# Screening of crystals of two elements for a given refractive index

This section searches 13 crystals of two elements for a refractive index of 2.59 ± 0.04. Calculations use r2SCAN in the unnamed code, one candidate at a time. Crystal structures were relaxed with PBEsol before these calculations.

For each candidate, the band gap from earlier calculations is listed below.

| candidate | band gap (eV) |
|---|---|
| GaN (wurtzite) | 2.35 |
| BN (wurtzite) | 5.72 |
| CaF2 (rutile) | 7.65 |
| SiC (wurtzite) | 2.66 |
| NaCl (rock salt) | 5.98 |
| SrTe (rock salt) | 2.06 |
| CaF2 (P4/mmm) | 5.81 |
| CaF2 (fluorite) | 8.09 |
| CaF2 (Pnma) | 8.80 |
| La2O3 (P-3m1) | 4.23 |
| Al2O3 (R-3) | 6.78 |
| SiC (zinc blende) | 1.72 |
| AgCl (rock salt) | 1.48 |

Among crystals of two elements, a larger band gap has mostly gone with a lower refractive index in earlier results, and the search uses this. BN is calculated first. Result: 2.11. The result falls short of the target. The next choice, SiC (wurtzite), has a smaller band gap of 2.66 eV and gives 2.57. This crystal fits the search, which ends after two runs.